Search for the biaxial strain in the (001) plane that gives InAuPdPt (Pmm2) the wanted strain normal to the plane

For InAuPdPt (Pmm2), the biaxial strain in the (001) plane was sought at which the calculated strain normal to the plane equals 1.13 % within 0.10 %. All runs used PBE in VASP 6.6.1. Runs are restricted to -1, -0.5, +0.5 and +1 %.

A value of -1.04 % is obtained in the first run, at +1 %. So far the result is too low, and a crystal that is stretched in a plane usually gets thinner across it. The search therefore moves to +0.5 %, where the value is -0.53 %. Next, -1 % is chosen as the available setting nearest to -1.13 %, where a straight line through the last two results meets the target. It gives 1.17 %. The result meets the target of 1.13 % within the tolerance, which ends the search.